This section identifies a crystal among 15 crystals of space group Pm whose minimum direct gap equals 2.023 eV within 0.100 eV. Each candidate is calculated in turn with HSE06@PBE in GPAW 26.7.0. The crystal structures come from a prior relaxation with PBEsol. For every candidate, the mean atomic mass is already known and appears in the table below.

| candidate | mean atomic mass (u) |
|---|---|
| Al2Ga2As3P | 56.1 |
| Hf3Ge3N8 | 61.8 |
| ZnCd3Se4 | 89.8 |
| Cs2S3N2O3 | 43.8 |
| Mg3CdHg4O8 | 69.7 |
| Rb2S3N2O3 | 34.3 |
| Ga6SbAsP4 | 61.6 |
| WPbO5 | 67.3 |
| AlGaIn2Sb4 | 101.7 |
| Al5Ga2InAs6P2 | 56.3 |
| Al4TeSeS2 | 47.3 |
| ZnAl2SiN4 | 25.4 |
| K2S3N2O3 | 25.0 |
| Ge6Te2Se3S | 80.0 |
| KNaH2O2 | 16.0 |

The choice of candidates follows a trend seen in earlier results for crystals of space group Pm. In these, a higher mean atomic mass usually comes with a smaller minimum direct gap. For ZnCd3Se4, the first candidate, the calculation gives 1.569 eV. A lower mean atomic mass should raise the result, so we calculate Ge6Te2Se3S, with 80.0 u, and find 0.500 eV. The result for Ge6Te2Se3S moves away from the target, against the rule of thumb, so the mean atomic mass is not all that counts. We continue the search. To bring the value up, we move to Cs2S3N2O3, which has a lower mean atomic mass (43.8 u). Its result is 2.371 eV. A linear estimate from the last two results places the target near a mean atomic mass of 50.5 u. The nearest remaining candidate, Al4TeSeS2 with 47.3 u, yields 2.338 eV. Since the result is too high, the next candidate has a higher mean atomic mass. Al2Ga2As3P (56.1 u) gives 2.067 eV. With this result inside the tolerance, the search identifies this crystal and concludes after five runs.